We want the band gap of H11C16N3 (P-1) to be 3.30 eV, give or take 0.02 eV. The setting we change is the pressure. Each run is a PBE0 calculation in the unnamed code. Before these calculations, the structures had been relaxed with HSE06+D3. Keep the available settings in mind. They are 0, 1, 2, 3 and 4 GPa, and nothing in between.

First run: at 2 GPa, we get 3.05 eV. That is too low. One run does not tell us which way to go, so we try a second setting, 4 GPa. It gives 2.89 eV.

A straight line through the last two points meets the target at roughly -1.1 GPa. So we try 0 GPa next. The result is 3.30 eV. The run at 0 GPa gives 3.30 eV, which meets the target. The search took three runs.